### The elastic constant C11 across crystals of space group P-4m2 that contain arsenic and the choice of a candidate

The task is to identify, among 9 crystals of space group P-4m2 that contain arsenic, a crystal whose elastic constant C11 equals 111.71 GPa within 1.00 GPa. Calculations are performed with PET-OMAD-S+D3(BJ) in UPET for one candidate at a time.

The starting point is the volume per atom of the candidates, taken from earlier calculations and given in the following table.

| candidate | volume per atom (Å³) |
|---|---|
| Ga2AsP | 20.7 |
| GaAlAs2 | 22.1 |
| AlGa2In3As6 | 24.6 |
| GaInAs2 | 24.6 |
| In2AsP | 26.0 |
| Al2AsP | 21.1 |
| Ga2SbAs | 24.7 |
| Al2SbAs | 25.1 |
| In2SbAs | 30.3 |

The choice of candidate follows a trend seen in earlier results for crystals of space group P-4m2 that contain arsenic: where the volume per atom is larger, the elastic constant C11 is mostly lower.

As the first candidate we take In2AsP. Its elastic constant C11 comes out at 109.22 GPa.

To raise the value toward the target, a crystal with a smaller volume per atom is chosen next: Al2SbAs, at 25.1 Å³, which gives 111.47 GPa.

The crystal therefore matches the target within the tolerance and is the one the search was looking for.